Finding the pressure at which HfSnO4 (R-3m) reaches a given band gap

Which pressure gives HfSnO4 (R-3m) a band gap of 2.689 eV, to within 0.040 eV? Calculations with PBEsol in Quantum ESPRESSO are used to find out. Consider only 0, 5, 10, 15 and 20 GPa, since runs at any other setting are not possible here.

A first calculation at 0 GPa gives 2.285 eV. At the outermost setting the value is too low. The remaining candidates all lie on one side, and the next is 5 GPa. This run gives 2.485 eV.

Drawing a straight line through the last two results puts the target near 10.1 GPa. The closest setting available is 10 GPa. It gives 2.671 eV. This meets the target of 2.689 eV within the tolerance. The search ends after three runs.